For FeCoNi2 (R-3m), we look for the biaxial strain in the (0001) plane that brings the density to 9.22 g/cm³, to within 0.01 g/cm³, using AM05 calculations in VASP. The available settings are limited to -1.5, -1, -0.5 and 0 %.

The first run, at 0 %, gives 9.15 g/cm³.

So far the result is too low, and stretching a crystal usually lowers its density. That points to -0.5 %, and the run there gives 9.22 g/cm³.

This result is within tolerance, and the search is done.